To find which of 12 crystals of three elements had a shear modulus of 43.86 GPa (tolerance 5.00 GPa), I calculated the shear modulus candidate by candidate using UPET with PET-OMAD-S. Values of mean nearest-neighbour distance for all candidates were available from earlier calculations, as follows:

```
candidate  structure  mean nearest-neighbour distance (Å)
LuInN2          P3m1                               2.1639
Ca4CCl4       I4/mmm                               2.6914
ZrNbW           Imma                               2.8543
NaLiGe2           C2                               2.6786
TiAlAu2      Heusler                               2.7596
In5As2P3          Cm                               2.5633
Mg4PBr5        P-62m                               2.5685
TaNbRu2       P4/mmm                               2.6918
TiVC2         P4/mmm                               2.0967
SrBrF         P4/nmm                               2.7244
CsAg2I3         Cmcm                               2.9848
B4P3N             Cm                               1.7792
```

Earlier results for crystals of three elements showed that those with a larger mean nearest-neighbour distance mostly had a lower shear modulus, so I used that to guide the choice.

First I calculated NaLiGe2. Its shear modulus was 12.13 GPa.

Since the value was too low, I went for In5As2P3, with a smaller mean nearest-neighbour distance of 2.5633 Å. It came out at 28.78 GPa.

That was too low, so I took a crystal with a smaller mean nearest-neighbour distance next: LuInN2, with a mean nearest-neighbour distance of 2.1639 Å. It gave 41.31 GPa.

Since that was close enough to 43.86 GPa, this crystal was the one sought.